Which of the chlorine-doped crystals has the desired maximum gap near the Fermi level?

Among 16 chlorine-doped crystals, the search is for a crystal with a maximum gap near the Fermi level of 4.572 eV, allowing 0.200 eV. Each candidate's maximum gap near the Fermi level is computed in turn with r2SCAN+D3(BJ)-ATM in the unnamed plane-wave code.

Each candidate's distance to the site's neighbours is known from earlier work of this kind and is shown in the following table.

```
candidate	crystal structure	defect	mean distance to neighbours (Å)
GaAgSe2	I-42d	Cl-doped, cell of 32 atoms	2.684
Zn3Cd2Te2S3	R3m	Cl-doped, cell of 40 atoms	2.661
Ga4SnSb2Te	I-42m	Cl-doped, cell of 32 atoms	2.776
Mg2ZnCdO4	P4/mmm	Cl-doped, cell of 32 atoms	2.437
ThO2	I4/mmm	Cl-doped, −2% biaxial strain in the (001) plane, cell of 24 atoms	2.571
Mg3Cd3Se5S	P3m1	Cl-doped, cell of 48 atoms	2.744
AlN	wurtzite	Cl-doped, cell of 72 atoms	2.383
BiSbTe2Se	P-1	Cl-doped, cell of 30 atoms	2.957
Sb2TeSe2	R3m	Cl-doped, cell of 35 atoms	3.108
ZnO	wurtzite	Cl-doped, cell of 36 atoms	2.395
SnO2	P4_2/mnm	Cl-doped, cell of 48 atoms	2.429
ZrSeS	P3m1	Cl-doped, cell of 27 atoms	2.714
Bi2Se3	R-3m	Cl-doped, cell of 35 atoms	3.163
ZrHf2S6	P-3m1	Cl-doped, cell of 36 atoms	2.676
Ga2TeS2	I4_1md	Cl-doped, cell of 30 atoms	2.826
SnSeS	P-3m1	Cl-doped, −0.8% biaxial strain in the (0001) plane, cell of 24 atoms	2.756
```

Among chlorine-doped crystals, previous calculations indicate that a larger distance to the site's neighbours usually goes with a smaller maximum gap near the Fermi level. This trend informs which candidate to examine next.

The first calculation, for Cl-doped SnSeS, yields 0.807 eV. The result falls short of the target, and the search turns to a smaller distance to the site's neighbours. The choice is Cl-doped AlN, at 2.383 Å, which yields 4.479 eV. This crystal fulfils the requirement, and no further candidates need to be examined.